Tuning the minimum direct gap of LiC (Immm) by biaxial strain in the (001) plane

At which biaxial strain in the (001) plane does the minimum direct gap of LiC (Immm) reach 3.50 eV, within 0.03 eV? PBEsol calculations in GPAW answer this. No setting other than 0, +1.5, +3 and +4.5 % can be run.

A first calculation at 0 % yields 3.45 eV. With the starting setting at one end of the range giving too low a value, all remaining candidates lie on one side. Running +3 % gives 3.70 eV. The target falls between the values at 0 % and +3 %. The run at +1.5 %, between the two, gives 3.58 eV. The target 3.50 eV is bracketed by the neighbouring settings 0 % and +1.5 %, but neither result is close enough, so the search stops without a hit. 0 % is closest at 3.45 eV. Interpolating linearly yields about +0.6 %.